## Finding the volume per atom that gives CaF2 (fluorite) a desired band gap

Using VASP with BLYP, we looked for the volume per atom at which CaF2 (fluorite) attains a band gap of 7.79 eV, accepting results within 0.02 eV. Runs are available at 12.764, 13.036, 13.308 and 13.579 Å³ and at no other settings.

At 13.308 Å³, the starting point, the result is 7.52 eV. The value lies below the target. With only one point we cannot tell the direction, so we tried 12.764 Å³ next and obtained 7.79 eV. The result falls within the tolerance, so this setting is the one we keep.